For KBr (rock salt), the volume per atom yielding a band gap of 4.33 eV to within 0.01 eV is sought. BLYP calculations with the unnamed plane-wave code are used for this purpose. Calculations were restricted to 33.781, 35.218, 35.937 and 37.374 Å³.

The search is started at 33.781 Å³, where 4.62 eV is obtained. The value from the first run at an extreme setting was found to be too high, which left settings on one side only. 35.218 Å³ was taken next and gave 4.49 eV.

From a straight line through the two most recent results, the target is expected at about 36.99 Å³. At 37.374 Å³, the nearest available setting, 4.33 eV is obtained. The target of 4.33 eV is thus met within the tolerance, and no further runs were required.

The following table gives all runs described above, in the sequence in which they were carried out.

```
volume per atom (Å³)  band gap (eV)
33.781                         4.62
35.218                         4.49
37.374                         4.33
```